# A target elastic constant C33 among crystals of four elements

Goal: among 8 crystals of four elements, find one whose elastic constant C33 is 220.1 GPa within 20.0 GPa. Method: PET-OMAD-S calculations in UPET, one candidate after another. Before choosing, we collect what is already known. Earlier calculations provide the volume per atom for each candidate:

```
candidate,structure,volume per atom (Å³)
Hf2Si2PCl,P4mm,16.5
Nb2WCN2,P3m1,10.6
AlGa3InSb5,R3m,29.8
Mg2PbPBr3,P4/mmm,26.0
Cd2SnPb2S5,R3m,22.8
NbRuCN,P-6m2,11.8
Ba2ZrTiTe6,P-3m1,31.4
Ta3Nb2VN6,P31m,11.0
```

For crystals of four elements, earlier results give a useful rule: when the volume per atom is larger, the elastic constant C33 is mostly lower. The choice below follows this rule.

The first calculation is for Nb2WCN2 and gives 717.7 GPa.

This is too high, so the next candidate should have a larger volume per atom. We take Mg2PbPBr3, whose volume per atom is 26.0 Å³. It gives 81.9 GPa.

Linear estimate from the last two results: volume per atom about 22.7 Å³. The nearest remaining candidate, Cd2SnPb2S5 at 22.8 Å³, gives 90.3 GPa.

Too low. Following the rule of thumb, we pick Hf2Si2PCl, with a smaller volume per atom of 16.5 Å³. The result is 214.4 GPa.

This matches the target of 220.1 GPa within the tolerance, so this crystal is the one we are looking for.